**Biaxial strain in the (001) plane as a route to a target mean nearest-neighbour distance in SrTiO3 (P4mm)**

At what biaxial strain in the (001) plane does the mean nearest-neighbour distance of SrTiO3 (P4mm) reach 2.0549 Å within 0.0020 Å? Runs with PBEsol in the unnamed plane-wave code settle this. Calculations are available only at -0.8, 0, +0.8 and +1.6 %, so the answer must be chosen from these settings.

The first run, at 0 %, gives 2.0730 Å.

The value so far is too high. Since stretching a crystal usually moves its atoms apart, the next run uses -0.8 %, which gives 2.0548 Å.

With this result inside the tolerance, the search stops.